The question here is which of 9 films that contain zirconium has a minimum direct gap of 0.81 eV, within 0.10 eV. The minimum direct gap is calculated with PBE in Quantum ESPRESSO, one candidate at a time. We begin from the mean nearest-neighbour distance of each candidate, known from earlier calculations and shown in the table below.

```
candidate       crystal structure                    film  mean nearest-neighbour distance (Å)
ZrSnO4(001)              I4_1/amd                   3.4 Å                                1.831
ZrO2(110)                I4_1/amd                   5.7 Å                                1.973
BaSrZr2O6(100)              I-42m                   5.9 Å                                2.119
Zr3Se2O4(100)                   –  7 Å, Se at the surface                                2.178
Zr2SnO6(010)                    –  8 Å, Sn at the surface                                2.026
Na4ZrCO6(100)                  C2                  14.0 Å                                1.825
CaZrSb2(11-20)               R-3m                   4.2 Å                                2.898
ZrSO(001)                   P2_13                   5.7 Å                                2.124
CaZrBi2(11-20)               R-3m                   4.3 Å                                2.981
```

Earlier results for films that contain zirconium show that those with a larger mean nearest-neighbour distance mostly have a smaller minimum direct gap. This guides the choice of the next candidate. For ZrSO(001), the first candidate, the result is 2.49 eV. The result is too high. Following the rule of thumb, we pick CaZrSb2(11-20), which has a larger mean nearest-neighbour distance of 2.898 Å, and obtain 0.97 eV. From a linear estimate based on the last two candidates, a mean nearest-neighbour distance of about 2.979 Å should meet the target. The nearest remaining crystal is CaZrBi2(11-20), with 2.981 Å, and its result is 0.76 eV. That settles the search: this crystal is the one that was looked for.